Finding the pressure at which Bi2TeO6 (Cmce) reaches a chosen lattice parameter c

For Bi2TeO6 (Cmce), we look for the pressure at which the lattice parameter c comes to 5.3398 Å, allowing a deviation of 0.0020 Å. Each run uses r2SCAN in VASP. Calculations are available only at the following settings: 0, 3, 6 and 9 GPa.

A first calculation at 6 GPa returns 5.3533 Å.
Physics tells us that pressure usually shortens the lattice parameters. With the current value too high, the search moves to 9 GPa, which gives 5.3388 Å.
That value lies close enough to the target of 5.3398 Å, and the search stops after two runs.